### Looking through crystals that contain niobium for a given formation energy

We look for a formation energy of −2.034 eV/atom, to within 0.100 eV/atom, among 14 crystals that contain niobium, calculating the candidates one by one with PBEsol in VASP 6.6.1. The table below gives the mean nearest-neighbour distance for each candidate, as obtained in earlier calculations.

```
candidate            structure  mean nearest-neighbour distance (Å)
Zr2NbO6                   Immm                               2.1610
NbSnO3        cubic perovskite                               2.1776
TiTa2NbCo8                P3m1                               2.4550
ZrTa2NbSi3Ge                Pm                               2.5977
TaNbMo2C2                 P3m1                               2.1279
Rb3TaNb2O9                  Cm                               2.0868
Hf3Nb3CN5                 P4mm                               2.1951
LaNbO4                    P2_1                               1.9998
Li2Nb2Te3O3                 R3                               2.2479
NbZnNi2                 P4/mmm                               2.5279
HfTiTaNbB8                Pmmm                               1.9855
NbGe2                   P6_222                               2.6589
NbCrO4                  I4_1md                               1.9271
TaNbW4                    Cmme                               2.7268
```

Within crystals that contain niobium, earlier results show the mean nearest-neighbour distances and formation energies mostly rising together, with a larger mean nearest-neighbour distance usually meaning a higher formation energy. This is what guides our choice. We start with NbGe2, which gives −0.444 eV/atom. The value is too high. Li2Nb2Te3O3 has a smaller mean nearest-neighbour distance, namely 2.2479 Å, so it comes next, giving −1.273 eV/atom. Too high, so we move to a smaller mean nearest-neighbour distance and try Rb3TaNb2O9 (2.0868 Å). Its result is −2.613 eV/atom. A linear estimate from the last two results places the target near a mean nearest-neighbour distance of 2.1564 Å. The closest remaining candidate is Zr2NbO6, at 2.1610 Å, which gives −3.148 eV/atom. For Zr2NbO6 the result moved the wrong way, against the rule of thumb, which shows that the mean nearest-neighbour distance does not settle everything. The search continues. To bring the result up, we choose Hf3Nb3CN5, whose mean nearest-neighbour distance is larger at 2.1951 Å. The calculation gives −1.472 eV/atom. That is too high, so next comes a crystal with a smaller mean nearest-neighbour distance: NbSnO3, whose mean nearest-neighbour distance is 2.1776 Å. It gives −2.019 eV/atom. The value agrees with the target within the tolerance, and the search is complete after six runs.